Among 9 films that contain aluminium, one is sought whose ionisation energy lies within 0.07 eV of 5.81 eV. Each candidate is calculated in turn with PBE in VASP 6.6.1.

The candidates and their band gap, as obtained in earlier calculations, are set out below.

```
candidate           crystal structure                     film  band gap (eV)
Al2GaB3P3N3(10-10)               P31m                    9.6 Å            1.6
Al2Ga3AsP4(100)                  Imm2                    7.9 Å            1.3
ScAlN2(110)                    P4/mmm                    6.5 Å            1.2
Al2In3SbAs4(11-20)                R3m                    8.6 Å            1.0
Al5In2N7(0001)                      –  15 Å, In at the surface            0.4
AlGaPN(11-20)                    P3m1                   10.6 Å            0.4
Al2SbAs(11-20)                    R3m                    8.5 Å            0.9
Al3PN2(110)                    Cmc2_1                    5.0 Å            2.0
AlInSbAs(11-20)                  P3m1                   19.7 Å            0.4
```

Earlier results for films that contain aluminium show that those with a larger band gap mostly have a higher ionisation energy. This guides the choice of candidates.

Al2SbAs(11-20) is calculated first, giving an ionisation energy of 5.06 eV.

This is too low, so a crystal with a larger band gap is taken next: Al2Ga3AsP4(100), with 1.3 eV. It gives 5.44 eV.

On a linear estimate the target corresponds to a band gap of about 1.7 eV. Among those left, Al2GaB3P3N3(10-10) lies closest with 1.6 eV. Its result is 5.09 eV.

The result for Al2GaB3P3N3(10-10) moved away from the target, contrary to the working rule, so the band gap is not all that counts. The search continues. Since the value lies below the target, Al3PN2(110) is chosen for its larger band gap of 2.0 eV. Its result is 5.85 eV.

The crystal sought has thus been found, and the search is complete.